# Searching crystals of space group P-6m2 that contain chlorine for a chosen maximum zone-centre phonon frequency without LO shift

We want to find, among 10 crystals of space group P-6m2 that contain chlorine, a crystal whose maximum zone-centre phonon frequency without LO shift is 303 cm⁻¹, allowing 10 cm⁻¹. The maximum zone-centre phonon frequency without LO shift is calculated for one candidate after another with MACE-MPA-0 in MACE.

From earlier calculations we already know the mean nearest-neighbour distance of every candidate. They are collected here.

```
candidate,mean nearest-neighbour distance (Å)
Ti2Pb2P3Cl3,2.63
KNbNCl,2.49
Li3BrCl2,2.65
K3BrCl2,3.25
Mg2PCl,2.58
Mn2AsCl,2.61
Na3BrCl2,2.91
Mn2PCl,2.46
In3ICl2,3.31
CsBa2AsCl2,3.38
```

We are guided by earlier results for crystals of space group P-6m2 that contain chlorine, in which those with a larger mean nearest-neighbour distance mostly show a lower maximum zone-centre phonon frequency without LO shift.

The first candidate is Mn2AsCl, and its maximum zone-centre phonon frequency without LO shift comes out as 223 cm⁻¹.

Too low. The next candidate, KNbNCl, has a smaller mean nearest-neighbour distance of 2.49 Å and gives 553 cm⁻¹.

Treating the last two results as lying on a straight line, we expect the target near a mean nearest-neighbour distance of 2.58 Å. We take Mg2PCl, whose mean nearest-neighbour distance of 2.58 Å is closest, and get 306 cm⁻¹.

This crystal satisfies the requirement, and we can stop after three runs.